### The effective hole mass of crystals that contain gallium: a search for a given value

Which of 13 crystals that contain gallium has an effective hole mass of 0.939 mₑ, within 0.030 mₑ, is examined here with LDA in VASP, the effective hole mass being calculated for one candidate at a time.

As a starting point, the band gap of each candidate, as determined in earlier calculations, is shown below.

| candidate | structure | band gap (eV) |
|---|---|---|
| Ga5As4P | I-4 | 0.8 |
| AlGa2N3 | Immm | 1.4 |
| ScGa2N3 | I-4m2 | 2.0 |
| Al2Ga3As2P3 | R3m | 1.1 |
| GdGaO3 | R3c | 2.9 |
| Ga3In2As3P2 | R3m | 0.4 |
| Ga2InP3 | I-4m2 | 1.2 |
| GaAl3As4 | P-43m | 1.1 |
| ScAlGaN3 | P3m1 | 1.2 |
| GaInS3 | Cm | 0.9 |
| Ga5As3P2 | I-4m2 | 1.0 |
| Y2ScGaN4 | R-3m | 0.4 |
| Al2Ga2In3P7 | R3m | 0.9 |

Earlier results for crystals that contain gallium show that those with a larger band gap mostly have a larger effective hole mass. This trend was used to guide the choice of candidates.

Calculation of ScAlGaN3 as the first candidate yields 0.697 mₑ.

The value is too low, and AlGa2N3, having a larger band gap of 1.4 eV, is therefore examined. It gives 0.585 mₑ.

The result for AlGa2N3 moved away from the target, contrary to the rule of thumb, so the band gap alone does not decide the outcome. The search is nevertheless continued. To raise the result, a crystal with a larger band gap is selected: ScGa2N3 (2.0 eV). Its calculation yields 0.950 mₑ.

The target of 0.939 mₑ is reached within the tolerance, and the search was completed after three runs with this crystal.